Which of 15 crystals that contain nickel has a density of 8.74 g/cm³, within 0.30 g/cm³? The density is calculated with PBE in VASP 6.6.1 for one candidate at a time. The table lists the mean atomic mass of each candidate, known beforehand.

| candidate | structure | mean atomic mass (u) |
|---|---|---|
| Al2CoNi | P4/mmm | 42.90 |
| Ni3PtSi4 | Pmc2_1 | 60.44 |
| FeNi | P4/nmm | 57.27 |
| Al6Co2Ni | P-3m1 | 37.61 |
| TiNi3Si3Ge | Pm | 47.60 |
| Co5NiPd | Cm | 65.68 |
| NiAs | Cmc2_1 | 66.81 |
| NiCuAuSn | Pmn2_1 | 109.48 |
| Zn4Ni5Sn | P4/mmm | 67.37 |
| Zn2NiTe3 | Imm2 | 95.38 |
| ZnNiPCl | I-4m2 | 47.62 |
| AlNiRhIr | R3m | 95.20 |
| Ni3HgO4 | Pm-3n | 55.08 |
| NiIr5 | P-6m2 | 169.97 |
| Ti2Ni2P3F3 | R3 | 36.30 |

For crystals that contain nickel, earlier results indicate that mean atomic masses and densities mostly rise together. Candidates are chosen accordingly.

Starting with NiIr5, the calculation gives 20.07 g/cm³.

Above target. Zn4Ni5Sn, whose mean atomic mass is lower at 67.37 u, gives 8.66 g/cm³.

With a target of 8.74 g/cm³, this crystal meets the criterion, and no further crystals are needed.